Screening of crystals that contain mercury for a target formation energy

The search concerned 11 crystals that contain mercury. A formation energy of −0.3805 eV/atom, with a tolerance of 0.0100 eV/atom, was to be found, and the candidates were calculated one at a time at the PBEsol level with Quantum ESPRESSO 7.5.

For all candidates, the mean atomic mass was known beforehand. The values are given below.

```
candidate            mean atomic mass (u)
Hg2SeS (Pmn2_1)                       128
HgS (rock salt)                       116
AlCdHgPd (Pm)                         112
Cd3Hg3Te4Se2 (P3m1)                   134
Ba2SrCa3Hg4 (Pm)                      128
ZnHgSnSe2S2 (C2)                       87
Zn3HgTe2S2 (P3m1)                      90
Hg4Te2SeS (P1)                        146
BaSr2Ca3Hg4 (Pm)                      124
Zn4HgS5 (R3m)                          62
Hg5TeSe4 (I-4m2)                      145
```

In earlier results for crystals that contain mercury, candidates with a higher mean atomic mass mostly showed a higher formation energy as well. The search is directed accordingly. The search was started with Hg2SeS. Its formation energy was found to be −0.1776 eV/atom. A result above the target was obtained, so Zn3HgTe2S2 was selected, having a lower mean atomic mass of 90 u. The calculation gave −0.3873 eV/atom. The target of −0.3805 eV/atom is thus met within the tolerance, and the search is concluded after two runs.